### Matching a target minimum direct gap within crystals of space group R-3m

Aim: find which of 9 crystals of space group R-3m has a minimum direct gap of 3.0 eV, within 0.1 eV. The minimum direct gap is calculated with SCAN in VASP, one candidate at a time. The candidates and their formation energy, as known from earlier calculations, are as follows.

```
candidate	formation energy (eV/atom)
ScAuTe2	-0.81
Pb2TeS	-0.50
GaAlN2	-0.83
ScInN2	-1.04
RhAgO2	-0.67
Sc3GaN4	-1.69
YInN2	-0.98
ScAlN2	-1.79
NaInF4	-2.87
```

The choice uses a trend seen before in crystals of space group R-3m. Crystals of this kind with a higher formation energy mostly have a smaller minimum direct gap.

Run 1 is for RhAgO2. It gives 0.5 eV. Below the target. Next candidate: ScAlN2, with a lower formation energy of -1.79 eV/atom. Result: 3.0 eV. It matches 3.0 eV within the tolerance. The search ends with this crystal.